# Reaching a target electronic permittivity in ZrZnN2 (P3m1) by adjusting the share of Zr replaced by Ti

The question here is at which share of Zr replaced by Ti the electronic permittivity of ZrZnN2 (P3m1) reaches 12.29, within 0.20. We answer it with PBEsol calculations in Quantum ESPRESSO. The available settings are limited to 0, 33.3, 66.7 and 100 %.

The first run, at 66.7 %, gives 10.92. Since the value is too low and one run shows no direction, we add a run at 100 %. It comes out at 12.27. This lies within the tolerance around the target of 12.29, and the search stops after two runs.